**Picking a crystal from the films with (11-20) faces by its ionisation energy**

Target: an ionisation energy of 5.86 eV, within 0.07 eV, among 11 films with (11-20) faces. Calculations are HSE06@PBE in GPAW, one candidate per run. All geometries come from an earlier relaxation with PBEsol.

The band gap for every candidate is known from previous runs. Here they are:

| candidate | crystal structure | film | band gap (eV) |
|---|---|---|---|
| Cd2TeSe(11-20) | R3m | 11.1 Å | 1.88 |
| MgSe(11-20) | wurtzite | 4.2 Å | 4.01 |
| GaInP2(11-20) | R3m | 8.0 Å | 1.96 |
| NaInS2(11-20) | R-3m | 3.8 Å | 3.54 |
| Al2InAs3(11-20) | P3m1 | 6.2 Å | 0.95 |
| MgGeN2(11-20) | R-3m | 8.9 Å | 1.77 |
| GeSnTeSe(11-20) | R3m | 4.2 Å | 1.23 |
| KYF4(11-20) | R-3m | 5.9 Å | 8.37 |
| ZnCd3Se4(11-20) | P3m1 | 8.4 Å | 2.50 |
| MgZnS2(11-20) | R3m | 7.8 Å | 3.99 |
| GaAlP2(11-20) | – | 8 Å, P at the surface | 2.01 |

For films with (11-20) faces, earlier results suggest that when the band gap is larger, the ionisation energy is mostly higher as well. That guides my next pick.

For ZnCd3Se4(11-20), the first candidate, the result is 6.43 eV. To bring the value down I chose MgGeN2(11-20), whose band gap of 1.77 eV is smaller. Its result is 5.25 eV. The linear estimate from the last two results is a band gap of about 2.15 eV. The closest remaining candidate is GaAlP2(11-20), at 2.01 eV, which gives 6.03 eV. The result is above the target, so I picked Cd2TeSe(11-20), with a smaller band gap of 1.88 eV. Result: 5.84 eV. Good enough: this crystal meets the target, and it took four runs.